The question is which of 9 crystals of space group P4_12_12 reaches a band gap of 6.4 eV, with a tolerance of 0.2 eV. Candidates are calculated individually with PBE in VASP 6.6.1. The volume per atom of each candidate is known from earlier calculations and is listed below.

| candidate | volume per atom (Å³) |
|---|---|
| SnF2 | 19.41 |
| LiAlO2 | 10.73 |
| BaPt2Se3 | 27.94 |
| LiGaO2 | 11.61 |
| SiO2 | 15.36 |
| BaPt2Te3 | 33.62 |
| TeO2 | 15.74 |
| CO2 | 7.83 |
| SeO2 | 16.15 |

The candidates are crystals of space group P4_12_12. For such crystals of space group P4_12_12, earlier results link a larger volume per atom with a smaller band gap in most cases. The choice relies on this link.

The first candidate is LiAlO2, with a band gap of 4.6 eV. Since the value is below the target, a crystal with a smaller volume per atom is chosen next. This is CO2 (7.83 Å³), which gives 6.5 eV. This crystal meets the target, which ends the search.